**Selection among crystals that contain tin of a crystal with a prescribed width of the top valence band**

The following question is considered: which of 10 crystals that contain tin has a width of the top valence band of 1.27 eV, within 0.08 eV? The width of the top valence band is obtained with PBEsol in the unnamed plane-wave code, one candidate after another.

For each candidate, the volume per atom has already been calculated. The values are given below.

| candidate | structure | volume per atom (Å³) |
|---|---|---|
| ZnSnN2 | Pna2_1 | 13.4 |
| CsSnI3 | cubic perovskite | 46.1 |
| Zn2SnO4 | spinel | 11.5 |
| SnS | GeS type | 22.2 |
| K2Sn2O3 | R-3m | 21.1 |
| ZnSnP2 | chalcopyrite | 22.3 |
| ZnSnO3 | R-3 | 11.4 |
| SnTeO3 | R3c | 15.6 |
| TlSnI3 | Cmcm | 38.4 |
| SnO2 | P4_2/nmc | 11.4 |

For crystals that contain tin, a larger volume per atom has mostly been found to go with a larger width of the top valence band in earlier results, and the choice of the next candidate is guided accordingly.

For the first candidate, ZnSnO3, the calculation gives 0.27 eV. Since the value falls short of the target, a candidate with a larger volume per atom is chosen, namely ZnSnP2 (22.3 Å³). The calculation yields 1.47 eV. A straight line through the last two results places the target at a volume per atom of about 20.5 Å³. Of the candidates left, K2Sn2O3 comes nearest, with 21.1 Å³, and it gives 1.81 eV. For K2Sn2O3, the result departs from the target instead of approaching it. The volume per atom therefore cannot be the sole guide, and the search goes on. To lower the result, a crystal with a smaller volume per atom is required, and ZnSnN2, with 13.4 Å³, is selected. It gives 1.21 eV. The result lies within the tolerance of the target, so this is the crystal that was looked for, and the search is concluded after four runs.